This section describes a search among 12 films with (001) faces for an ionisation energy of 6.60 eV (tolerance 0.10 eV). Candidates were calculated sequentially with PBE in VASP. The following table lists, for each candidate, the mean nearest-neighbour distance established in earlier calculations.

\begin{tabular}{lrrr}
\hline
candidate & crystal structure & film & mean nearest-neighbour distance (Å) \\
\hline
ZrTiO4(001) & P2/c & 10.3 Å & 1.94 \\
Al2O3(001) & C2/m & 5.5 Å & 1.76 \\
ScAlInN3(001) & – & 13 Å, In at the surface & 2.12 \\
MgF2(001) & rutile & 10.8 Å & 1.95 \\
BaSiN2(001) & Cmce & 11.5 Å & 1.98 \\
SrZrO3(001) & Pnma & 5.8 Å & 2.10 \\
TeO2(001) & P2\_12\_12\_1 & 13.2 Å & 1.89 \\
Ge3SO5(001) & – & 11 Å, S at the surface & 1.80 \\
NiWO4(001) & P2/c & 7.4 Å & 1.86 \\
Y2ZrCdO6(001) & P2\_1/c & 5.8 Å & 2.07 \\
KFeSe2(001) & C2/c & 5.2 Å & 2.54 \\
CsCl(001) & – & 11 Å, Cs at the surface & 3.51 \\
\hline
\end{tabular}

Previous results for films with (001) faces show a general tendency for the ionisation energy to be lower when the mean nearest-neighbour distance is larger, and candidates were chosen with this in mind.

The first candidate is Y2ZrCdO6(001), for which the ionisation energy comes out at 5.93 eV. The value lies below the target. The next candidate, NiWO4(001), has a smaller mean nearest-neighbour distance of 1.86 Å and yields 6.59 eV. This is the crystal sought, identified after two runs.